# Lattice parameter a of MoSi7C8 (R3m) as a function of pressure

At which pressure does the lattice parameter a of MoSi7C8 (R3m) reach 3.0781 Å, to within 0.0020 Å? Calculations with PBE in VASP 6.6.1 answer this. The choice is restricted to 0, 2, 4 and 6 GPa.

First run at 0 GPa: the result is 3.1014 Å. 4 GPa is tried next because the value so far is too high and pressure usually shortens the lattice parameters. The result is 3.0825 Å. Still short of the target, so the search continues in the same direction to 6 GPa, giving 3.0735 Å. The results for 4 GPa and 6 GPa lie on either side of 3.0781 Å. These are adjacent settings, so there is nothing left to try, and neither is within the tolerance. Of the two, 4 GPa comes closer with 3.0825 Å. Interpolating linearly gives about 5.0 GPa for the target.